Goal: a refractive index of 2.67, with a tolerance of 0.04. Candidates: 11 crystals of two elements. Method: PBE+D3(BJ) in Quantum ESPRESSO 7.5, one crystal per run. Structures come from an earlier relaxation with PBE.

Below, the band gap of each candidate, taken from earlier calculations.

| candidate | band gap (eV) |
|---|---|
| AlN (wurtzite) | 4.1 |
| SiC (zinc blende) | 1.4 |
| AlN (zinc blende) | 3.3 |
| NaCl (rock salt) | 5.0 |
| CsBr (CsCl type) | 4.2 |
| MgTe (wurtzite) | 2.4 |
| SiO2 (rutile) | 5.1 |
| SiC (wurtzite) | 2.3 |
| NaBr (rock salt) | 4.1 |
| AlP (zinc blende) | 1.6 |
| AlN (NiAs type) | 4.8 |

In earlier results on crystals of two elements, band gaps and refractive indices mostly move in opposite directions: a larger band gap, a lower refractive index. That guides the choice.

A first run on AlP returns a refractive index of 2.85. Too high. A crystal with a larger band gap comes next: SiC (wurtzite), at 2.3 eV. It gives 2.66. Done in two runs: this crystal is the one that was looked for.